The aim is to find, among 13 crystals of space group C2 that contain selenium, one with a band gap of 0.88 eV, within 0.09 eV. Candidates are calculated one after the other with PBEsol in GPAW.

Previous calculations provide the following mean nearest-neighbour distance for the candidates.

```json
[
  {"candidate": "GaAg2BTe2Se2", "mean nearest-neighbour distance (Å)": 2.316},
  {"candidate": "Ti2GaSeS2", "mean nearest-neighbour distance (Å)": 2.473},
  {"candidate": "ZrHfSn2Se8", "mean nearest-neighbour distance (Å)": 2.530},
  {"candidate": "Al3InCd2Se8", "mean nearest-neighbour distance (Å)": 2.454},
  {"candidate": "Si2Se3S", "mean nearest-neighbour distance (Å)": 2.223},
  {"candidate": "In2Ag2TeSe3", "mean nearest-neighbour distance (Å)": 2.624},
  {"candidate": "Zn4Te2SeS", "mean nearest-neighbour distance (Å)": 2.444},
  {"candidate": "Si2SeS3", "mean nearest-neighbour distance (Å)": 2.170},
  {"candidate": "Al2CdTe2Se2", "mean nearest-neighbour distance (Å)": 2.513},
  {"candidate": "Ga2Ag2TeSe3", "mean nearest-neighbour distance (Å)": 2.504},
  {"candidate": "In2Ag2Te3Se", "mean nearest-neighbour distance (Å)": 2.666},
  {"candidate": "GaIn3Te2Se2", "mean nearest-neighbour distance (Å)": 2.734},
  {"candidate": "Al2Ag2TeSe3", "mean nearest-neighbour distance (Å)": 2.485}
]
```

The choice of the next candidate follows a trend from earlier results for crystals of space group C2 that contain selenium: where the mean nearest-neighbour distance is larger, the band gap is mostly smaller.

1. First, Si2SeS3 is calculated. Result: 2.60 eV.
2. Too high. A crystal with a larger mean nearest-neighbour distance is chosen, Al2Ag2TeSe3 (2.485 Å), and gives 1.00 eV.
3. The last two results define a straight line that reaches the target at a mean nearest-neighbour distance of about 2.509 Å. The next candidate, Al2CdTe2Se2 (2.513 Å), gives 1.53 eV.
4. Contrary to the rule of thumb, Al2CdTe2Se2 lies further from the target. Factors other than the mean nearest-neighbour distance play a part. The search goes on. Since the value is above the target, the search moves to a larger mean nearest-neighbour distance. In2Ag2TeSe3, at 2.624 Å, yields 0.00 eV.
5. Fitting a straight line to the last two points places the target near a mean nearest-neighbour distance of 2.560 Å. ZrHfSn2Se8, with 2.530 Å, is nearest among those left and yields 0.84 eV.

The search ends with this crystal.